Using PET-OMat-S in UPET, we calculate the volume per atom of 10 crystals of space group R-3m one at a time until one comes to 22.73 Å³, within 0.50 Å³.

The mean atomic mass of each candidate is already known and is listed below.

```
candidate,mean atomic mass (u)
CaHfH6,28.08
Cd2PCl,72.81
Zr2Hf3,143.58
GaInP2,61.62
Al2TeS,53.41
In2Ni3S2,67.12
VGeN2,37.90
Y4Zr3HfO14,46.90
Li2Mn3NiO8,26.10
TaNb3C4,63.46
```

Among crystals of space group R-3m, a higher mean atomic mass has mostly gone together with a larger volume per atom in earlier results. This helps us decide which candidate to try. Our first choice is Al2TeS. Its volume per atom is 21.27 Å³. Too low, so we move to a higher mean atomic mass and try GaInP2 (61.62 u). Its result is 19.14 Å³. GaInP2 takes us further from the target, which the rule of thumb does not predict. The mean atomic mass alone does not decide the outcome, so the search goes on. To bring the result up, we choose Cd2PCl, whose mean atomic mass is higher at 72.81 u. The calculation gives 23.22 Å³. Its value matches the target of 22.73 Å³ within the tolerance, so this is the crystal the search was meant to find.